Among 10 crystals that contain magnesium, we search for one with a density of 5.17 g/cm³, within 0.10 g/cm³. Candidates are calculated one at a time with vdW-DF-C09 in SIESTA. The table lists the known mean atomic mass of every candidate.

| candidate | structure | mean atomic mass (u) |
|---|---|---|
| MgSiN2 | R3m | 20.10 |
| Li2Mg | I4/mmm | 12.73 |
| Mg4SnTeSe4 | R3m | 65.94 |
| MgZn2O3 | P3m1 | 33.84 |
| Mg6ZnCdO8 | P2/m | 28.23 |
| LiMg7 | P-6m2 | 22.13 |
| Rb2Mg2SbP | P4mm | 62.05 |
| MgAg | CsCl type | 66.09 |
| Mg10AlBi | C2 | 39.92 |
| Mg3Sb2 | P-3m1 | 63.29 |

Earlier results for crystals that contain magnesium show that those with a higher mean atomic mass mostly have a higher density, which guides the choice. The density of MgAg, the first candidate, comes out as 6.18 g/cm³. The value is above the target. A candidate with a lower mean atomic mass, Rb2Mg2SbP at 62.05 u, gives 3.48 g/cm³. A straight line through the last two points meets the target at a mean atomic mass of about 64.58 u, so Mg3Sb2 (63.29 u) is next. It gives 3.99 g/cm³. Since the value falls short of the target, Mg4SnTeSe4 follows, with a higher mean atomic mass (65.94 u) and a result of 4.74 g/cm³. After four runs, the search ends without a match. The results so far and the rule guiding the search place the wanted mean atomic mass between 65.94 u and 66.09 u, and no untried candidate falls in that range. The closest result was that of Mg4SnTeSe4, at 4.74 g/cm³.